**Adjusting the strain along [111] under uniaxial stress to set the maximum zone-centre phonon frequency without LO shift of GaP (zinc blende)**

For GaP (zinc blende), the question is which strain along [111] under uniaxial stress brings the maximum zone-centre phonon frequency without LO shift to 372.81 cm⁻¹, within 0.70 cm⁻¹. Runs with LDA in CP2K 2026.2 settle it. Calculations are available only at the following settings: -2, -1, 0, +1 and +2 %.

At 0 %, the starting point, the result is 367.61 cm⁻¹. The value is too low. Since one run alone does not show which way to go, we make a second at −2 %, which gives 378.29 cm⁻¹. A straight line through the last two runs reaches the target at about −1.0 %. The nearest setting available is −1 %, which gives 373.16 cm⁻¹. The target of 372.81 cm⁻¹ is thus met within the tolerance, and the search ends.